To find the biaxial strain in the (0001) plane at which BN (wurtzite) has a maximum zone-centre phonon frequency without LO shift of 1108.72 cm⁻¹ (within 2.00 cm⁻¹), calculations were run with PBE using the unnamed code. The settings covered by the runs are 0, +1, +2 and +3 %. No other settings can be checked with this data.

Starting at +2 %, the calculation gives 1085.51 cm⁻¹.

That is too low, but one result alone does not tell which way to move. So the next run is at 0 %, which gives 1109.79 cm⁻¹. The result is within the tolerance, so the search stops here.